The question addressed here is at which thickness of a film with (110) faces the ionisation energy of GaP (zinc blende) reaches 5.644 eV, within 0.003 eV, and calculations with GPAW at the rSCAN level are used to answer it. The geometries entering these calculations stem from an earlier relaxation with r2SCAN. It should be kept in mind that the available settings are limited to 5.8, 9.7, 13.6 and 17.5 Å.

At 5.8 Å, the initial calculation yields 5.749 eV. A value that is too high at the very end of the range leaves only the settings on one side to be tried, and the search accordingly moved to 9.7 Å, where the result was 5.665 eV.

Moving in the right direction without yet reaching the target, the search proceeds to 13.6 Å, where the result is 5.644 eV. Since this meets the target of 5.644 eV within the tolerance, the search ended here, having required three runs in all.